This entry records the search for the isotropic strain at which the volume per atom of W (bcc) reaches 15.2 Å³, within 0.1 Å³. Each run is an LDA calculation performed in the unnamed code. Calculations are available only at the following settings: -3, -2.5, -2, -1.5, -1, -0.5, 0, +0.5, +1.5, +2, +2.5 and +3 %.

Starting at -1.5 %, the value obtained is 14.7 Å³.

So far the result is too low. It is known that a stretched lattice has more volume per atom. The search therefore moves to +2 %, which yields 16.4 Å³.

A straight line through the last two runs reaches the target at about -0.47 %. The nearest available setting is -0.5 %, which gives 15.2 Å³.

The deviation from the target is within the tolerance, and the search stops here.